To identify a crystal with a minimum direct gap of 1.70 eV (tolerance 0.10 eV) among 13 crystals of space group Cmc2_1, candidates were calculated sequentially with r2SCAN in VASP 6.6.1. Values of volume per atom for each candidate, from earlier calculations, are listed below.

```
candidate,volume per atom (Å³)
Mg3Ti2O7,10.062
Mg2PbSe2S,28.520
Na2GeO3,13.704
Cs2Te3,47.059
BaCaSnO4,15.174
BaSrZnP2,26.961
Mg3Hf2O7,11.152
In4CO4,18.569
Y3ScO6,13.507
RbKTe3,40.290
LiGe2N3,11.237
Ga4CO4,13.667
Al4CO4,12.357
```

For crystals of space group Cmc2_1, earlier results indicate that a larger volume per atom mostly goes with a smaller minimum direct gap. The next candidate is chosen on this basis.

First run: Al4CO4, with a minimum direct gap of 4.50 eV.

The result exceeds the target. The next candidate has a larger volume per atom: RbKTe3 (40.290 Å³), which gives 0.89 eV.

Since the value is below the target, Mg2PbSe2S is chosen next for its smaller volume per atom of 28.520 Å³. It yields 2.78 eV.

Search status: closed, no match. Expected volume per atom of the wanted crystal: 28.520 Å³ to 40.290 Å³, as inferred from the completed runs and the search rule. Untried candidates in this interval: none. Closest result: RbKTe3, with 0.89 eV.